### Searching films that contain lanthanum for a chosen ionisation energy

Using PBEsol in VASP, we calculate the ionisation energy of 13 films that contain lanthanum one at a time until one reaches 5.63 eV, within 0.10 eV. We already know the band gap of each candidate from previous calculations. The values are as follows.

```
candidate        crystal structure    film  band gap (eV)
LaNbSi2O8(100)               I-4m2  10.3 Å            2.5
LaGaO3(11-20)                 R-3c   5.5 Å            3.0
LaTaO4(110)                 Cmc2_1   7.6 Å            3.9
LaY3O6(010)                     Cm   3.7 Å            2.8
La2LuYO6(11-20)               P3m1   5.6 Å            2.5
LaScO3(001)                   Pnma  11.3 Å            3.6
NaLaO2(001)               I4_1/amd   8.5 Å            2.1
La2S2O(010)                   Pnma   6.1 Å            2.0
LaCl3(0001)                 P6_3/m  10.8 Å            3.9
SrLaGaO4(100)                 I4mm   9.6 Å            2.6
LiLa2TaO6(010)              P2_1/c   5.8 Å            3.4
LaZnSbO(100)                P4/nmm   8.4 Å            0.5
LaAlO3(11-20)                 R-3c  10.7 Å            3.7
```

Earlier results on films that contain lanthanum point to a trend: where the band gap is larger, the ionisation energy is mostly higher. This trend guides the choice. First we calculate SrLaGaO4(100), which gives an ionisation energy of 4.46 eV. Too low. A larger band gap should help, so we try LaScO3(001) (3.6 eV) and get 5.57 eV. The search ends at LaScO3(001): it gives 5.57 eV, close enough to 5.63 eV.